My aim was to find the biaxial strain in the (10-10) plane for which the maximum zone-centre phonon frequency without LO shift of ZnCdTeSe (R3m) comes to 205.9 cm⁻¹ with an accuracy of 0.9 cm⁻¹. I did this with PET-OMat-S in UPET 0.3.1. I could only run the calculations at -3.6, -2.4, -1.2 and 0 %.

The first calculation was at 0 %, and the result was 193.7 cm⁻¹. The starting setting was already at the limit of the range, and the value was too low, so only one direction was left to search. The run with −2.4 % gave 205.6 cm⁻¹. Because this result is within the tolerance of the target, I did not need any further runs.